Matching a target minimum direct gap within crystals of three elements

The aim is to identify, among 9 crystals of three elements, a crystal with a minimum direct gap of 2.700 eV within 0.100 eV, calculating the minimum direct gap of one candidate after another with HSE06@PBE in GPAW. All structures were first relaxed with PBE, and the properties were then calculated on those geometries.

Already known for all of them, the mean atomic mass is shown in the following table.

| candidate | structure | mean atomic mass (u) |
|---|---|---|
| ZrHfS4 | Pc | 66 |
| Pb4TeS3 | C2/m | 132 |
| SrCd2P2 | P-3m1 | 75 |
| K3BrCl2 | P-6m2 | 45 |
| NbAlO4 | P2_1/c | 31 |
| AlGa5N6 | P31m | 38 |
| Ca2ZnN2 | I4/mmm | 35 |
| MgCdSe2 | P3m1 | 74 |
| LiNO3 | R3m | 14 |

The choice is guided by earlier results for crystals of three elements, in which the minimum direct gap mostly falls as the mean atomic mass rises.

1. The calculation for Ca2ZnN2, the first candidate, yields a minimum direct gap of 1.953 eV.
2. The value is too low, which points to a lower mean atomic mass. The next choice, LiNO3 at 14 u, yields 4.663 eV.
3. By a linear estimate from the last two results, the target corresponds to a mean atomic mass near 29 u. The closest remaining candidate is NbAlO4 (31 u), which yields 4.148 eV.

After three runs, the closest result remains that of Ca2ZnN2, at 1.953 eV. The search rule and the values obtained so far indicate that the wanted crystal has a mean atomic mass between 31 u and 35 u, and as no untried candidate lies in that range, the search ends without a match.